Our goal here is a volume per atom of 12.086 Å³ for TiO2 (C2/m), within 0.010 Å³. We vary the strain along [010] under uniaxial stress and calculate each setting with Buckingham in LAMMPS. We can only run calculations at 0, +1.2, +2.4 and +3.6 %, so those are the settings we have to work with.

We begin with 0 %, which gives 11.937 Å³. Right now we are too low. Here the physics helps: stretching a crystal usually gives it more volume. That points us to +1.2 %, which gives 12.009 Å³. If we draw a straight line through the last two points, it reaches the target near +2.5 %. We run the closest available setting, +2.4 %, and get 12.088 Å³. We are within the tolerance now, so we can stop. In total it takes three runs.